Suppose we need the density of HfTiPb2O6 (Pmm2) to be 9.05 g/cm³, within 0.01 g/cm³. Calculations with PET-MAD-S 1.6 in UPET 0.3.1 tell us which biaxial strain in the (100) plane achieves this. Calculations are available only at the following settings: -1.2, 0, +1.2 and +2.4 %.

At +2.4 %, the first run gives 8.85 g/cm³. With the result too low, we can rely on a simple physical fact: stretching a crystal usually lowers its density. The setting that this suggests next is +1.2 %, and it gives 8.92 g/cm³. Following a straight line through the previous two results leads to about -1.0 %, so the next run is at -1.2 %. It gives 9.05 g/cm³. At -1.2 % we obtain 9.05 g/cm³, which meets the target. The search needed three runs.

The table below lists every run described above, in the order in which it was carried out.

| strain (%) | density (g/cm³) |
|---|---|
| 2.4 | 8.85 |
| 1.2 | 8.92 |
| -1.2 | 9.05 |